What share of Ti replaced by Sn gives Na2TiO3 (C2/c) a formation energy of -2.0824 eV/atom, within 0.0300 eV/atom? PBEsol calculations in the unnamed plane-wave code provide the answer. The choice is limited to 0, 25, 50, 75 and 100 %, since runs are possible only there.

At 0 %, the first run gives -2.4688 eV/atom. Too low at the end of the range: the first run leaves only one side to search. Running 25 % next gives -2.2823 eV/atom.

The last two runs, joined by a straight line, point to about 52 %. At 50 %, the nearest available setting, the value is -2.1028 eV/atom. This meets the target of -2.0824 eV/atom within the tolerance after three runs.

The table below lists all runs in the order in which they were made.

```
share replaced (%)  formation energy (eV/atom)
0                                      -2.4688
25                                     -2.2823
50                                     -2.1028
```